# Selecting from crystals of space group P3m1 that contain nitrogen by maximum zone-centre phonon frequency without LO shift

Which of the 9 crystals of space group P3m1 that contain nitrogen reaches a maximum zone-centre phonon frequency without LO shift of 574 cm⁻¹, within 20 cm⁻¹? To answer this, GFN1-xTB calculations in tblite 0.8.0 are run for one candidate at a time.

For every candidate, the known mean atomic mass is given in the following table.

| candidate | mean atomic mass (u) |
|---|---|
| Ga5InSbN5 | 54.6 |
| Ga2In2SbN3 | 66.6 |
| Al4In2As5N | 60.5 |
| GaIn3AsN3 | 66.4 |
| Ga6As5N | 67.2 |
| B3P2N | 18.1 |
| Ga5InAs5N | 71.0 |
| AlB3PN3 | 16.6 |
| In3BN4 | 51.4 |

Among crystals of space group P3m1 that contain nitrogen, a higher mean atomic mass has mostly gone with a lower maximum zone-centre phonon frequency without LO shift in earlier results. The choice of candidates follows this trend. A first calculation, for GaIn3AsN3, yields a maximum zone-centre phonon frequency without LO shift of 450 cm⁻¹. Since the result is below the target, the next candidate has a lower mean atomic mass. The choice is Al4In2As5N (60.5 u), which gives 575 cm⁻¹. This crystal is the one the search was looking for, found after two runs.